The question is at which biaxial strain in the (0001) plane the effective hole mass of Be3Cd3Se5S (P3m1) reaches 0.364 mₑ, within 0.005 mₑ. I answered it with calculations using PBE in the unnamed plane-wave code. Settings other than -4.5, -3, -1.5 and 0 % could not be run, so only those values are covered.

At 0 %, the first calculation comes out at 0.416 mₑ. With the first run at the end of the range already too high, the search could only move one way. Running −3 % gave 0.367 mₑ. With that, the target is met within tolerance and no further runs are needed.